r2SCAN calculations in VASP 6.6.1, one candidate at a time, are used to find which of 12 crystals of space group P4_2/mmc reaches an elastic constant C11 of 37 GPa within 8 GPa. Previously calculated mean nearest-neighbour distances of the candidates are given below.

```
candidate,mean nearest-neighbour distance (Å)
PdS,2.33
PtS,2.32
PbS,2.83
SnSe,2.81
NiS,2.19
NiSe,2.31
NiO,1.87
PtSe,2.44
CuO,1.94
PdSe,2.45
PbO,2.39
PdO,2.03
```

Earlier results show that crystals of space group P4_2/mmc with a larger mean nearest-neighbour distance mostly have a lower elastic constant C11. The selection follows this trend.

First, PtSe is calculated: 173 GPa. Too high. A larger mean nearest-neighbour distance is needed, so PbS (mean nearest-neighbour distance 2.83 Å) is calculated, giving 32 GPa. This crystal is the one sought, and the search ends.